At which pressure does Cs2AgBiBr6 (Fm-3m) attain a volume per atom of 34.44 Å³, within 0.30 Å³? HSE06 calculations in VASP address this. We considered exclusively the values 0, 2, 4 and 6 GPa.

Starting from 0 GPa, the result is 37.17 Å³. Because pressure lowers the volume per atom, a result that is too high points to 2 GPa as the next setting. This run gives 34.46 Å³. The result agrees with the target of 34.44 Å³ within the tolerance, and the search is complete.